Problem: at which strain along [1-100] under uniaxial stress does the volume per atom of ZnHg2SeS2 (P3m1) reach 25.77 Å³, within 0.02 Å³? Calculations with PET-OMat-S in UPET 0.3.1 answer this. Runs can be done only at -3, -2, -1 and 0 %.

Starting at 0 %, the result is 25.81 Å³. Next step: -2 %, chosen because the value is too high and stretching a crystal usually gives it more volume. This run gives 25.62 Å³. The runs at -2 % and 0 % bracket the target. A run at -1 %, between them, gives 25.72 Å³. The target of 25.77 Å³ lies between the results for -1 % and 0 %, which are neighbouring settings, but neither result is within the tolerance. The closest is 0 %, with 25.81 Å³. A straight line between the two results reaches the target at about -0.4 %.

For reference, here are all the runs in the sequence in which they were made.

| strain (%) | volume per atom (Å³) |
|---|---|
| 0 | 25.81 |
| -2 | 25.62 |
| -1 | 25.72 |